We look for a crystal with a Fermi velocity of 3.48 ×10⁵ m/s, within 0.20 ×10⁵ m/s, among 15 crystals of space group P4/mmm that contain nickel. Candidates are calculated one at a time with PBEsol, using FLEUR MaX-R8.1. Structural relaxation was done in advance with PBE, and these calculations start from the relaxed structures.

Below is a table of the candidates and their known mean atomic mass.

| candidate | mean atomic mass (u) |
|---|---|
| Al2NiRh | 54 |
| NiPt | 127 |
| In3Ni | 101 |
| NiPd | 83 |
| ZnNiCu2 | 63 |
| NiPt2Ru | 137 |
| Al2NiCu | 44 |
| Al2NiRu | 53 |
| Fe2NiRu | 68 |
| MnAl2Ni | 42 |
| MnNi | 57 |
| NiRuGe2 | 76 |
| NiAg2Ru | 94 |
| Ti2NiRu | 64 |
| MnFeNi2 | 57 |

Since earlier results for crystals of space group P4/mmm that contain nickel mostly pair a higher mean atomic mass with a lower Fermi velocity, the mean atomic mass of each candidate serves as a guide to its Fermi velocity.

Starting with Al2NiRh, the calculated Fermi velocity is 4.48 ×10⁵ m/s. The result is above the target. We therefore move to a crystal with a higher mean atomic mass, namely Fe2NiRu (68 u), which gives 1.81 ×10⁵ m/s. This is too low, so the next candidate has a lower mean atomic mass: MnNi, whose mean atomic mass is 57 u. It gives 3.37 ×10⁵ m/s. This is the crystal the search was looking for.